**Search over strain along [001] under uniaxial stress for a wanted volume per atom of Si2GeP4 (P2_1/m)**

At which strain along [001] under uniaxial stress does the volume per atom of Si2GeP4 (P2_1/m) reach 22.379 Å³ within 0.010 Å³? Determined by calculations with r2SCAN in VASP 6.6.1. Calculations can be run at 0, +1.5, +3 and +4.5 % and at no other settings.

At +1.5 %: 22.189 Å³. The result is too low, and stretching a crystal usually gives it more volume. The search therefore continues with +4.5 %, giving 22.383 Å³. The search is complete after two runs, as this result lies within tolerance.